The search here runs through 9 films with (100) faces, looking for a net spin moment per atom of 0.992 μB within 0.020 μB. Each candidate is calculated in turn with r2SCAN, using the unnamed code. Before these calculations, the crystal structures had been relaxed with PBEsol. Previous calculations supply the density of states near the Fermi level for all of the candidates, collected here.

```
candidate          crystal structure                     film  DOS within 0.2 eV of the Fermi level (states/eV per atom)
Fe2Co3NiIr(100)                    –  10 Å, Ir at the surface                                                       0.81
Sr2FeClO3(100)                P4/nmm                    9.7 Å                                                       0.12
V2Mn5Fe3B10(100)                   –    7 Å, V at the surface                                                       0.39
Mn4BP3(100)                        –   10 Å, B at the surface                                                       0.54
Mn5Fe3Os2B10(100)                  –   7 Å, Os at the surface                                                       0.46
Mn4AsP3(100)                       –  10 Å, As at the surface                                                       0.41
VO2(100)                    P4_2/mnm                    6.8 Å                                                       0.35
ThFe2Si2(100)                 I4/mmm                    6.0 Å                                                       0.71
YMn2GeC(100)                    Cmcm                    7.4 Å                                                       0.50
```

Earlier results for films with (100) faces show that those with a higher density of states near the Fermi level mostly have a larger net spin moment per atom as well, which helps guide the choice.

First up is Fe2Co3NiIr(100), with a result of 1.754 μB. Too high, then. Next is Mn4AsP3(100), whose density of states near the Fermi level of 0.41 states/eV per atom is lower, and it yields 1.150 μB. Joining the last two results with a straight line points to a density of states near the Fermi level of roughly 0.31 states/eV per atom. That makes VO2(100), with 0.35 states/eV per atom, the next choice. It returns 0.333 μB. A straight line through the last two results puts the target at a density of states near the Fermi level of about 0.40 states/eV per atom. Of the candidates left, V2Mn5Fe3B10(100) comes nearest (0.39 states/eV per atom), and it gives 0.980 μB. That matches the target of 0.992 μB, so this crystal is the one sought.